The aim is to find the strain along [001] under uniaxial stress at which Al2CoRu (P4/mmm) has a uniaxial stress of 3.5 GPa to within 0.7 GPa. Each run is a PBEsol calculation in GPAW 26.7.0. No settings other than -3, -1.5, +1.5 and +3 % can be run.

The first run, at −3 %, gives −8.2 GPa. The search moves to +1.5 %, because the value is too low and more stretching needs more tensile stress. The result there is 3.5 GPa. This is within the tolerance, so the search ends after two runs.